To find the biaxial strain in the (110) plane at which the mean nearest-neighbour distance of CoRuSiGe (P4mm) is 2.365 Å, within 0.003 Å, I ran a series of calculations with MACE-MPA-0 in MACE 0.3.16. The settings open to us are -3, -2, -1 and 0 %, and no other values can be run.

To begin with I tried 0 %, which gave 2.400 Å. Since the value was too high and stretching a crystal usually moves its atoms apart, the sensible next step was -2 %. It gave 2.365 Å. Since this lies within the tolerance, the search was complete after two runs.